This section describes a search for the strain along [010] under uniaxial stress that brings the volume per atom of MgZnHgTe3 (Imm2) to 31.555 Å³, with a tolerance of 0.020 Å³. All runs use PBEsol in GPAW. Runs are restricted to the settings -2, -1, 0, +1 and +2 %.

A first calculation at 0 % yields 31.775 Å³. So far the result is too high. It is known that stretching a crystal usually gives it more volume. The search is therefore moved to −1 %, and 31.664 Å³ is obtained. A linear estimate places the target at about −2.0 %. Since −2 % is the nearest setting available, the next run is made there, with a result of 31.546 Å³. With this result inside the tolerance, the search is complete after three runs.